From a set of 9 crystals of space group Imm2, a crystal with a formation energy of -0.8971 eV/atom is sought, with a tolerance of 0.0300 eV/atom. The formation energy is computed for one candidate at a time using PBE+D3(BJ) in CP2K.

The table below gives the known mean atomic mass of every candidate.

```
candidate   mean atomic mass (u)
Al2GaAs2P                   50.8
LaZnCu                      89.3
Na2LiN3O6                   15.9
GaIn2Sb2As                 103.0
GaIn4As3P2                  81.6
Na3PN2O6                    18.7
AlB7P8                      21.9
Al3SbP2                     44.1
Ge2N2O                      37.9
```

Previous calculations on crystals of space group Imm2 show a tendency for the formation energy to be higher when the mean atomic mass is higher. This tendency informs the choice of the next candidate.

Starting with GaIn2Sb2As, the result obtained is -0.0994 eV/atom. The target has been exceeded, which calls for a lower mean atomic mass. The next candidate is Ge2N2O, with 37.9 u, and the result is -0.4546 eV/atom. Being above the target, this result points to a crystal with a lower mean atomic mass. Na2LiN3O6, whose mean atomic mass is 15.9 u, gives -0.9108 eV/atom. With -0.9108 eV/atom, Na2LiN3O6 satisfies the target, and no further candidates need to be calculated.